Objective: find the share of Lu replaced by Hf at which the lattice parameter a of LuB2 (P6/mmm) reaches 3.1512 Å within 0.0040 Å. Each run is a PBEsol calculation in VASP. Runs are available only at the following settings: 0, 33.3, 66.7 and 100 %.

Run 1, at 0 %: 3.2158 Å. The initial run, at the outermost available setting, gave a value that is too high. One side of the range is left. 33.3 % is tried next and yields 3.1838 Å.

A straight line through the two most recent results crosses the target at approximately 67 %. Calculated at 66.7 %: 3.1536 Å. This is within the tolerance, and the search ends.